Using LDA in GPAW, the biaxial strain in the (0001) plane was adjusted from run to run to bring the density of WMoTeS3 (P3m1) to 7.41 g/cm³, within 0.02 g/cm³. The available settings are limited to 0, +1, +2 and +3 %.

Starting at 0 %, the value obtained is 7.53 g/cm³. The value so far is too high. Since stretching a crystal usually lowers its density, the next run used +1 %, which gave 7.42 g/cm³. That lies close enough to 7.41 g/cm³, and the search stops after two runs.